**Band gap across crystals that contain germanium and the search for a target value**

We want to find, among 13 crystals that contain germanium, one with a band gap of 2.71 eV, give or take 0.20 eV. I calculate the band gap with HSE06 in VASP 6.6.1 for one candidate after the other. The relaxation of the structures was done separately, with PBE, before these calculations.

We already know the mean atomic mass of all the candidates. They are listed here:

| candidate | structure | mean atomic mass (u) |
|---|---|---|
| Ge6Sn3Te3SeS5 | P31m | 79 |
| Ga2Ge2Te5 | Cm | 103 |
| TiGeO3 | Amm2 | 34 |
| SiGeN2O | P2_1 | 29 |
| GeSn4C3 | P-43m | 73 |
| ZrHfGeO6 | P3m1 | 49 |
| Si3GeO8 | C2/m | 24 |
| Ge3N4 | Fd-3m | 39 |
| In2Ge2O7 | C2/m | 44 |
| SiGe5Sb8 | Pm | 98 |
| GeO2 | P6_322 | 35 |
| ZrHf2GeO8 | P-4m2 | 54 |
| Si3Ge | Cmcm | 39 |

What helps here is that, for crystals that contain germanium, earlier results show a higher mean atomic mass mostly going with a smaller band gap. I picked candidates on that basis. The first candidate was Si3GeO8, with a band gap of 5.57 eV. That is too high, so the next candidate has a higher mean atomic mass: ZrHf2GeO8, with 54 u. It gave 2.31 eV. A linear estimate from the last two results points to a mean atomic mass of about 50 u. I took ZrHfGeO6, the nearest of those left with 49 u, and got 3.29 eV. To answer your question: we did not find a match. The rule guiding the search, together with what we have computed, puts the mean atomic mass of the wanted crystal somewhere from 49 u to 54 u. None of the candidates we have not yet tried lies in that window. The nearest result was that of ZrHf2GeO8, with 2.31 eV.